At which biaxial strain in the (0001) plane does the volume per atom of NbSi2 (P6_422) reach 14.416 Å³, within 0.040 Å³? MACE-MPA-0 calculations in MACE are used to find out. Only -3.6, -2.4, -1.2 and 0 % can be used as settings for the runs.

A first calculation at 0 % returns 14.679 Å³.

The search moves to -2.4 %, because the value is too high and stretching a crystal usually gives it more volume. The result there is 14.204 Å³.

A linear estimate from the last two points gives about -1.3 %. The closest setting available, -1.2 %, gives 14.442 Å³.

This meets the target within the tolerance, which ends the search.

The table gives every run in the order of execution.

```
strain (%)  volume per atom (Å³)
0                         14.679
-2.4                      14.204
-1.2                      14.442
```